## Crystals that contain bismuth: screening by shear modulus

This entry searches 9 crystals that contain bismuth for a shear modulus of 17 GPa within 1 GPa. Each candidate is calculated in turn with PW91 in SIESTA 5.4.2.

Earlier calculations provide the mean nearest-neighbour distance for all candidates, as shown here.

| candidate | mean nearest-neighbour distance (Å) |
|---|---|
| TaNbBi2 (Imm2) | 2.9028 |
| AlInBi2 (Amm2) | 3.0891 |
| KMgBi (P4/nmm) | 3.2526 |
| KBiTe2 (R-3m) | 3.2841 |
| AlIn3BiAs3 (Amm2) | 2.6695 |
| NaBiTe2 (R-3m) | 3.2078 |
| Li3Bi (Fm-3m) | 2.9247 |
| LiBiTe2 (R-3m) | 3.0720 |
| TlBiTe2 (R-3m) | 3.2559 |

Earlier results for crystals that contain bismuth show that those with a larger mean nearest-neighbour distance mostly have a lower shear modulus. This trend guides the choice of candidates, and it applies only to crystals that contain bismuth.

The first candidate is KBiTe2, with a shear modulus of 15 GPa. This is too low, so a crystal with a smaller mean nearest-neighbour distance is next: KMgBi, with 3.2526 Å. It gives 13 GPa. KMgBi goes against the expected trend and lands further from the target. The mean nearest-neighbour distance alone does not decide, and the search goes on. The next candidate, NaBiTe2, has a smaller mean nearest-neighbour distance of 3.2078 Å and gives 17 GPa. This matches the target of 17 GPa within the tolerance, so the crystal is the one looked for.